Using LDA in SIESTA, we searched for the pressure at which ZrHf7C8 (C2/m) has a density of 12.81 g/cm³, within 0.02 g/cm³. Only 0, 2.5, 5 and 10 GPa are available as settings for the runs.

The run at 0 GPa gives 12.38 g/cm³. It is known that pressure raises the density. The result so far was too low, so the next setting was 5 GPa. This gave 12.61 g/cm³. The linear estimate is 9.3 GPa. The nearest setting we can use is 10 GPa. It gives 12.82 g/cm³. This lies within the tolerance, which ends the search after three runs.